**Biaxial strain in the (0001) plane as a means of setting the volume per atom of LuGa2InO6 (R3)**

The question addressed here is what biaxial strain in the (0001) plane gives LuGa2InO6 (R3) a volume per atom of 11.18 Å³, within 0.02 Å³. It is answered by a sequence of PBEsol calculations in VASP 6.6.1. Calculations are available only at the following settings: -1.6, -0.8, 0, +0.8 and +1.6 %.

Starting at -1.6 %, the value obtained is 11.09 Å³.

So far the result is too low. It is known that stretching a crystal usually gives it more volume. The search therefore moves to 0 %, which yields 11.29 Å³.

From the last two runs, a linear estimate puts the target at about -0.88 %. Of the settings available, -0.8 % lies closest, and there the result is 11.19 Å³.

This meets the target: at -0.8 % the value is 11.19 Å³, after three runs in total.